Using PET-OMat-S in UPET, we look for the pressure at which AuTe2Cl (Cmcm) has a change in volume per atom of -6.3 %, give or take 0.2 %. Only the settings 0.5, 1, 1.5 and 2 GPa can be used for runs.

The search begins with a run at 1 GPa, which gives -3.4 %. This is above the target, and one run does not show which way to go, so a second run is made at 1.5 GPa. It gives -4.8 %. A linear estimate based on the last two runs points to about 2.04 GPa. At 2 GPa, the closest setting available, we obtain -6.2 %. This meets the target within the tolerance, and the search is complete after three runs.